Biaxial strain in the (0001) plane as a handle on the mean nearest-neighbour distance of Si3N4 (P6_3/m)

What we want is the biaxial strain in the (0001) plane at which Si3N4 (P6_3/m) has a mean nearest-neighbour distance of 1.714 Å, give or take 0.001 Å. To find it, we run PET-MAD-S 1.6 calculations in UPET. Our options for the calculation are -1.5, -0.75, 0, +0.75 and +1.5 %. Any answer has to be one of these.

We start at -0.75 % and get 1.723 Å. We are too high at this point. The physics helps here: stretching a crystal usually moves its atoms apart. So we move to -1.5 %, and that gives 1.714 Å. That is within the tolerance, so we stop.